## Locating a given volume per atom among crystals of three elements

The aim was to find which of 16 crystals of three elements had a volume per atom of 29.28 Å³, within 0.80 Å³. The volume per atom was calculated with LDA in SIESTA 5.4.2 for one candidate at a time.

The mean atomic mass of each candidate was already known and is listed in the following table.

| candidate | mean atomic mass (u) |
|---|---|
| TiSiC2 (R3m) | 25.0 |
| Mg3Zn2S5 (I4/mmm) | 36.4 |
| PdRuGe2 (P2_1) | 88.2 |
| TiMo3N4 (R-3m) | 49.0 |
| GaCCl (P-3m1) | 39.1 |
| Ga4As3P (I-42m) | 66.8 |
| GaIrO4 (I4_1md) | 54.3 |
| Y2Ge2Te5 (P-3m1) | 106.8 |
| YSc2N3 (C2/m) | 36.8 |
| In2TeSe (R3m) | 109.1 |
| HfPtS4 (P2/m) | 83.6 |
| Ta2Nb3C5 (R-3m) | 70.1 |
| CdHgO2 (P4/mmm) | 86.2 |
| AlIrO4 (I4_1md) | 47.2 |
| Sn4Te3Se (C2/m) | 117.1 |
| Hf2SeS3 (P3m1) | 88.7 |

Earlier work on crystals of three elements had shown a general tendency for a higher mean atomic mass to accompany a larger volume per atom, and the search followed this tendency. The search began with CdHgO2, which gave a volume per atom of 13.12 Å³. Being too low, the result led to the choice of Sn4Te3Se, a crystal with a higher mean atomic mass of 117.1 u, which yielded 29.59 Å³. The value agreed with the target of 29.28 Å³, so this crystal was taken as the one sought.